Selecting from crystals of space group Imm2 by formation energy

Using VASP 6.6.1 with r2SCAN, we go through 10 crystals of space group Imm2, one at a time, to find a formation energy of −0.542 eV/atom within 0.100 eV/atom. From earlier calculations we already know the mean nearest-neighbour distance of each candidate:

| candidate | mean nearest-neighbour distance (Å) |
|---|---|
| Hg3TeSeS | 2.669 |
| AlW2Mo | 2.671 |
| Mn2PbTe2Se | 2.727 |
| Al3Ga2As4P | 2.431 |
| LaSc3O6 | 2.095 |
| TiAu3Pt5 | 2.748 |
| NaLaHf2O6 | 2.129 |
| CdHg4Te5 | 2.844 |
| TiMoN2 | 2.153 |
| Al2InSb3 | 2.697 |

Earlier results give us a hint for crystals of space group Imm2. Those whose mean nearest-neighbour distance is larger mostly have a formation energy that is higher, so we pick candidates with that in mind.

We start with CdHg4Te5, whose formation energy comes out as −0.265 eV/atom.

With the result above the target, the next choice is TiAu3Pt5, which has a smaller mean nearest-neighbour distance of 2.748 Å. Its result is −0.335 eV/atom.

A straight line through the last two results puts the target at a mean nearest-neighbour distance of about 2.464 Å. Of the crystals left, Al3Ga2As4P comes nearest, at 2.431 Å, and gives −0.573 eV/atom.

Al3Ga2As4P gives −0.573 eV/atom, which meets the target of −0.542 eV/atom. We needed three runs to get there.